We look for the biaxial strain in the (001) plane at which Ca3PCl3 (Pm-3m) has an in-plane stress of 3.002 GPa, within 0.400 GPa. The runs use LDA in CP2K 2026.2. The calculations are restricted to the settings -3, -1.5, +1.5 and +3 %.

The search begins at -1.5 %, where the value is -2.088 GPa. The current result is too low. It is known that more stretching needs more tensile stress. The search therefore moves to +1.5 %, which yields 1.738 GPa. A line through the last two points meets the target at about +2.5 %. The run at +3 %, the nearest setting, yields 3.161 GPa. The result lies within the tolerance, and the search stops here, after three runs.